**Which of the crystals that contain vanadium has the wanted volume per atom**

Goal: a volume per atom of 12.70 Å³, to within 0.50 Å³. The candidates are 15 crystals that contain vanadium. PBE calculations in the unnamed code are run for one at a time. For every candidate, the mean atomic mass is known in advance:

```
candidate,mean atomic mass (u)
VAs (CsCl type),62.9
MgVS3 (cubic perovskite),34.3
VO2 (rutile),27.6
V2MoSe6 (P-3m1),74.6
V2AlC (P6_3/mmc),35.2
V3MoS8 (R-3m),42.1
VSi (zinc blende),39.5
V2O (Pnnm),39.3
V3Si (Pm-3n),45.2
V2AlC (P6/mmm),35.2
VAl3N4 (Pm-3m),23.5
V3AlN4 (P4/mmm),29.5
MgV3 (Cu3Au type),44.3
VO3 (I4/mmm),24.7
CsVCoN3 (P4mm),47.5
```

The choice is guided by earlier results. In crystals that contain vanadium, a higher mean atomic mass mostly comes with a larger volume per atom.

The first candidate is VAl3N4. Its volume per atom comes out at 8.65 Å³.

This falls short. A higher mean atomic mass should help, so V2AlC (P6_3/mmc) is tried. Its mean atomic mass is 35.2 u, its result 12.00 Å³.

The linear estimate is a mean atomic mass of about 37.6 u. Nearest among the rest is V2O, with 39.3 u. Its result is 10.60 Å³.

V2O did not follow the trend. Its result lies further from the target. Clearly mean atomic mass is only part of the picture. The search goes on. Being below the target, this points to a crystal with a higher mean atomic mass, and V3Si, at 45.2 u, yields 12.99 Å³.

It meets the tolerance. This crystal is the answer, found after four runs.